**Worked exercise: searching films with (110) faces for a given ionisation energy**

There are 11 candidates, all of them films with (110) faces. We want one with an ionisation energy of 4.7 eV, accurate to 0.1 eV. The calculations use PBE, run in GPAW. Earlier calculations give the band gap of each candidate. The table below lists these values.

| candidate | crystal structure | film | band gap (eV) |
|---|---|---|---|
| HfSiTe4(110) | Cmc2_1 | 11.4 Å | 0.523 |
| ZnGeP2(110) | I-42d | 5.8 Å | 0.328 |
| AlAs(110) | zinc blende | 10.1 Å | 0.814 |
| HfC(110) | zinc blende | 10.7 Å | 0.166 |
| Ge(110) | diamond | 4.1 Å, H-capped | 1.727 |
| Cs2KScCl6(110) | Fm-3m | 7.8 Å | 4.064 |
| NaC(110) | I4_1/acd | 7.2 Å | 3.365 |
| BeSe(110) | zinc blende | 14.6 Å | 2.378 |
| In5Sb2As3(110) | – | 11 Å, Sb at the surface | 0.355 |
| NaLiSiH6(110) | F-43m | 10.0 Å | 1.759 |
| GaAlP2(110) | I-42d | 9.6 Å | 1.076 |

Among films with (110) faces, a larger band gap mostly goes with a higher ionisation energy. This is known from earlier results. It helps us choose the next candidate.

The first candidate is Cs2KScCl6(110). Its ionisation energy comes out as 6.5 eV. This is too high. So we choose a crystal with a smaller band gap: GaAlP2(110), with 1.076 eV. It gives 5.6 eV. The result exceeds the target. The next candidate should have a smaller band gap. We take HfC(110), whose band gap is 0.166 eV, and obtain 3.2 eV. A straight line through the last two results puts the target at a band gap of about 0.735 eV. Of the remaining crystals, AlAs(110) comes nearest, with 0.814 eV. It gives 5.3 eV. The linear estimate gives a band gap of 0.629 eV. The best match left is HfSiTe4(110), at 0.523 eV. The calculation gives 4.7 eV. This is within the tolerance. So this crystal is the one we were looking for.